For NiPt3Si3Ge (Pm) we ask which pressure gives a density of 11.937 g/cm³ within 0.020 g/cm³. The answer comes from a series of PBEsol calculations carried out in VASP. Only 0, 2.5, 5 and 7.5 GPa can be chosen as settings for a run.

The first run, at 5 GPa, gives 11.792 g/cm³. At this point the value is too low. Recall that pressure raises the density. Following this, we move to 7.5 GPa, which gives 11.930 g/cm³. That is within the tolerance, and the search ends here.